Finding a crystal with a set electron affinity among sheets that contain molybdenum

I search 11 sheets that contain molybdenum for an electron affinity of 3.96 eV ± 0.04 eV, calculating one candidate after another with r2SCAN+rVV10 in the unnamed code. Known band gaps from earlier calculations, one per candidate:

\begin{tabular}{lrr}
\hline
candidate & form & band gap (eV) \\
\hline
CoMoTeO6 & 2 layers & 1.575 \\
ZnMoO4 & 2 layers & 3.088 \\
MoS2 & single layer & 1.765 \\
MoTe4Br & single layer & 1.254 \\
MoSeS & 2 layers & 1.234 \\
WMoSe4 & 2 layers & 1.363 \\
MoSe2 & 4 layers & 1.114 \\
MoO3 & 2 layers & 2.251 \\
Mo3Se2S4 & single layer & 1.711 \\
WMoTe4 & 3 layers & 1.146 \\
MoTe2 & 3 layers & 1.020 \\
\hline
\end{tabular}

Earlier results for sheets that contain molybdenum show that those with a larger band gap mostly have a larger electron affinity. I use this to guide the choice. My first run is for MoSeS. The electron affinity is 4.29 eV. Too high. I pick MoTe2, with a smaller band gap of 1.020 eV, and get 3.97 eV. The result is close enough to 3.96 eV. I take this crystal as the answer.